Here the goal is a volume per atom of 28.40 Å³, to within 0.80 Å³, and the candidates are 14 crystals of four elements. Using PBE in CP2K, we calculate them one at a time.

The table below gives the mean atomic mass, which is known for all candidates:

| candidate | mean atomic mass (u) |
|---|---|
| ZrTiSiGe (Pmmm) | 60 |
| Ta2NbCN2 (Amm2) | 82 |
| NbWCN (P4/mmm) | 76 |
| GeSnSb4Se8 (P1) | 94 |
| CaAg2IN (P4/mmm) | 79 |
| K3Ta2NbO9 (P4/mmm) | 48 |
| Na6InAuS4 (R-3) | 48 |
| ZrTiZn2O6 (R-3) | 37 |
| Sr2PdTeO6 (I4/m) | 51 |
| GaIn3As2P2 (R3m) | 78 |
| In5Sb2As2P (Imm2) | 100 |
| ZrHfNb2N4 (Pmm2) | 64 |
| MnZn5Te4Se2 (Cm) | 88 |
| Sr2MgWO6 (P4/mcc) | 48 |

Previous results give us a rule of thumb for crystals of four elements. When their mean atomic mass is higher, their volume per atom is mostly larger too, and this guides the choice.

NbWCN goes first, and its volume per atom comes out at 10.63 Å³.

Since the value falls short, we look for a higher mean atomic mass and choose In5Sb2As2P, with 100 u. Its result is 31.82 Å³.

Drawing a straight line through the last two points suggests a mean atomic mass of roughly 96 u. The nearest remaining candidate is GeSnSb4Se8 (94 u), which gives 30.41 Å³.

The value lies above the target. A crystal with a lower mean atomic mass should help, so MnZn5Te4Se2 (88 u) is next, giving 28.04 Å³.

That settles it: this crystal is the one we were after.